The candidates are 15 crystals that contain hafnium, and the target is a formation energy of −0.6301 eV/atom, within 0.1000 eV/atom. Calculations with r2SCAN in GPAW 26.7.0 treat them one at a time.

For all candidates, the mean atomic mass is available beforehand:

```
candidate          structure  mean atomic mass (u)
HfW2SnO10                 Pm                 58.92
Hf2TaC                  Imm2                137.49
HfVSi2                  R-3m                 71.40
BaSrHfSnO6            P4_2/m                 61.81
HfSnO3      cubic perovskite                 69.04
HfPtSi2               Pmn2_1                107.44
HfO2                    C2/m                 70.16
SrHf5                   P2/m                163.34
BaSrHf2O6              Fm-3m                 67.79
HfNbAlC                P-6m2                 77.60
Zr3HfO8                 C2/m                 48.35
Hf2Si3C5                P3m1                 50.13
HfTiW2O8                Pmmm                 60.17
HfTi2SiO8               Immm                 35.86
HfWO5                     Pm                 63.19
```

Earlier results show a trend among crystals that contain hafnium: the mean atomic mass and the formation energy mostly rise together, so a higher mean atomic mass points to a higher formation energy. The candidates are chosen accordingly.

1. For Hf2TaC, the first candidate, the result is −0.1550 eV/atom.
2. With the result above the target, the search moves to a lower mean atomic mass and takes HfNbAlC (77.60 u), which gives −0.7006 eV/atom.

This crystal is the one sought, which ends the search after two runs.